At which share of C replaced by Si does the mean nearest-neighbour distance of CN (Pnnm) come to 1.5875 Å, within 0.0200 Å? This was answered with HSE06 calculations in VASP. Runs were possible only at 0, 25, 50, 75 and 100 %.

A first calculation at 100 % returned 1.7355 Å. Since the opening run sat at the edge of the available settings and came out too high, only one direction was left to search. 50 % followed and returned 1.5297 Å. A straight line through the last two runs reached the target at about 64 %. The nearest available setting, 75 %, gave 1.6291 Å. Results for the neighbouring settings 50 % and 75 % fell on either side of 1.5875 Å, both outside the tolerance, so no setting was found. Interpolating linearly gave about 65 %. The closest run was 75 %, with 1.6291 Å.